Let's find a crystal among 14 crystals of space group C2/m whose mean nearest-neighbour distance is 1.7991 Å, within 0.0400 Å. We run MACE with MACE-MPA-0 on one candidate at a time.

The mean atomic mass is known for each crystal on the list:

| candidate | mean atomic mass (u) |
|---|---|
| Hf3WO8 | 71 |
| TiMo2SnS8 | 51 |
| ZrHfGe2O8 | 45 |
| ScMnAu4 | 148 |
| Sn4Te2SeS | 105 |
| Cd2SeS | 84 |
| YCO | 39 |
| Ta3Nb4P7 | 81 |
| Sr6Si2SO | 63 |
| InCu2 | 81 |
| Lu4ZrSe4O4 | 90 |
| Al4GeO8 | 24 |
| Al7Cu | 32 |
| Pt2W3Si4 | 117 |

To choose the next candidate, we lean on earlier results for crystals of space group C2/m, which show that those with a higher mean atomic mass mostly have a larger mean nearest-neighbour distance.

The first candidate is ScMnAu4, which gives 2.8369 Å. The result exceeds the target. The next choice, TiMo2SnS8, has a lower mean atomic mass of 51 u and gives 2.4508 Å. The result exceeds the target, so a lower mean atomic mass is needed. Al4GeO8 has 24 u and gives 1.8137 Å. That settles it: this is the crystal we were looking for, found after three runs.